Target: an effective electron mass of 0.205 mₑ, within 0.007 mₑ. The candidates are 12 crystals that contain zinc. Their effective electron mass is calculated one by one with HSE06 in VASP. The band gap of every candidate is known from earlier calculations. It is listed below.

```
candidate          band gap (eV)
Cu2ZnSnS4 (I-4)              1.5
ZnBeTeSe (I-4m2)             2.5
ZnIn2SeS3 (Cm)               2.3
ZnTe (wurtzite)              2.2
HfZnO3 (R-3)                 5.7
ZnSiN2 (Pna2_1)              4.8
ZnAlPSe (R3m)                2.9
ZnGeP2 (I-42d)               2.0
Zn2GaAgS4 (I-42m)            2.7
ZnIn2Se3S (Cm)               1.9
TiZnO3 (I4/mcm)              3.1
ZnO (rock salt)              2.7
```

Earlier results for crystals that contain zinc show a trend. Those with a larger band gap mostly have a larger effective electron mass. This guides the choice. The rule applies only to crystals that contain zinc.

First candidate: ZnIn2Se3S. The calculation gives 0.163 mₑ.

The result is too low. Next comes ZnBeTeSe, with a larger band gap of 2.5 eV. Its value is 0.202 mₑ.

ZnBeTeSe gives 0.202 mₑ. That meets the target of 0.205 mₑ. The search took two runs.